Which of the crystals of three elements has the wanted minimum direct gap

To find a crystal with a minimum direct gap of 5.1 eV, within 0.2 eV, among 8 crystals of three elements, we calculate the minimum direct gap of the candidates one by one, with HSE06+D4 in the unnamed code. For the structures themselves we relied on a previous relaxation with r2SCAN. Each candidate's mean atomic mass is known in advance. Here they are.

```
candidate         mean atomic mass (u)
K3Li3Bi2 (P-6m2)                    70
LiCuCl2 (R-3m)                      35
LiAuCl2 (R-3m)                      69
LiAgCl2 (R-3m)                      46
Ga2In3As5 (R3m)                     86
K3Na3Bi2 (P-6m2)                    76
Mg3Zn2O5 (C2/m)                     28
Mg6ZnO7 (R-3m)                      23
```

Earlier results for crystals of three elements show that those with a higher mean atomic mass mostly have a smaller minimum direct gap, and this guides the choice.

1. For LiAuCl2, the first candidate, the minimum direct gap is 2.9 eV.
2. The result falls short of the target. Next comes LiCuCl2, with a lower mean atomic mass of 35 u, and it gives 4.2 eV.
3. Too low. The next candidate, Mg6ZnO7, has a lower mean atomic mass of 23 u and gives 5.4 eV.
4. A straight line through the last two results puts the target at a mean atomic mass of about 26 u. Of the remaining candidates, Mg3Zn2O5 comes nearest (28 u), and it gives 5.2 eV.

With this crystal the target of 5.1 eV is met, and the search ends after four runs.